Here, 12 crystals of space group P4mm that contain platinum are candidates, and the task is to find one whose formation energy is -0.5547 eV/atom, within 0.0200 eV/atom. Formation energy is calculated for each in turn with MACE-MPA-0 in MACE 0.3.16.

From earlier calculations, the volume per atom is known for every candidate:

```
candidate      volume per atom (Å³)
Zr2ZnPt                       18.74
Ti2ZnPt                       15.49
Al2CuPt                       14.54
MnFe7Ni5Pt                    11.79
TiFeNiPt                      13.69
La2AlPt4Si2Ge                 19.23
Hf2ZnPt                       18.15
FeCoNi9Pt                     11.47
VPtRu3Si5                     12.89
PtIrRu3Si5                    13.12
ZnInCdPt                      18.77
Fe2Ni3Pt3                     13.23
```

Earlier results for crystals of space group P4mm that contain platinum show that those with a larger volume per atom mostly have a lower formation energy, and this guides the choice.

The search begins with Fe2Ni3Pt3, which gives -0.1512 eV/atom. Too high. Next comes Hf2ZnPt, whose volume per atom is larger at 18.15 Å³, and it gives -0.5770 eV/atom. Al2CuPt follows, as its volume per atom of 14.54 Å³ is smaller and the last result was too low. The result is -0.5518 eV/atom. That value lies within the tolerance, and the search among crystals ends here after three runs.